### Effect of pressure on the maximum zone-centre phonon frequency without LO shift of Al4SbAsP2 (Pmm2)

Target: a maximum zone-centre phonon frequency without LO shift of 459 cm⁻¹ for Al4SbAsP2 (Pmm2), within 3 cm⁻¹. Setting varied: pressure. Method: PBEsol in GPAW 26.7.0. For this question, the choice is limited to 0, 2, 4 and 8 GPa, since those are the only settings at which runs are possible.

Run 1 is at 0 GPa and yields 400 cm⁻¹. Starting from an extreme setting, the first result was too low. Settings on that side are exhausted by definition, so we move inward to 4 GPa. The result there is 431 cm⁻¹. Drawing a straight line through the last two results, the target falls at about 7.6 GPa. The nearest setting we can use is 8 GPa. It gives 460 cm⁻¹. This is acceptably close to the target of 459 cm⁻¹, so the search is complete.

The runs described above are listed here in the order in which they were carried out.

| pressure (GPa) | max. phonon at Γ, no LO shift (cm⁻¹) |
|---|---|
| 0 | 400 |
| 4 | 431 |
| 8 | 460 |